A crystal of required minimum direct gap, sought among crystals of space group P-6m2 that contain selenium

Candidates are drawn from 10 crystals of space group P-6m2 that contain selenium, and for each in turn the minimum direct gap is calculated with r2SCAN+D3(BJ) in VASP. The aim is a value of 1.37 eV, within 0.04 eV.

For each candidate, the formation energy has already been calculated. The values are as follows.

```
candidate  formation energy (eV/atom)
Al2SeS                         -0.922
Ga2SeS                         -0.740
MoTeSe                         -0.498
InSe                           -0.664
GeSnTeSe                       -0.144
WSeS                           -0.784
ZnSnTeSe                       -0.230
In2SeS                         -0.699
GaHgSeS                        -0.293
GaInSeS                        -0.710
```

For crystals of space group P-6m2 that contain selenium, earlier calculations indicate that the minimum direct gap is mostly smaller where the formation energy is higher. The selection of candidates follows this trend. The first candidate is GaHgSeS, with a minimum direct gap of 0.21 eV. The value lies below the target, so Ga2SeS, whose formation energy of -0.740 eV/atom is lower, is calculated next, giving 1.67 eV. Drawing a straight line through the two latest results gives a formation energy of roughly -0.648 eV/atom. InSe, with -0.664 eV/atom, is nearest among those remaining and returns 0.82 eV. A linear estimate from the last two results places the target near a formation energy of -0.713 eV/atom. The closest remaining candidate is GaInSeS, at -0.710 eV/atom, which yields 1.23 eV. Outcome: no match found. The results gathered, taken together with the rule that steered the search, place the formation energy of the wanted crystal between -0.740 eV/atom and -0.710 eV/atom. No remaining candidate has a formation energy in that interval. Closest result: GaInSeS, with 1.23 eV.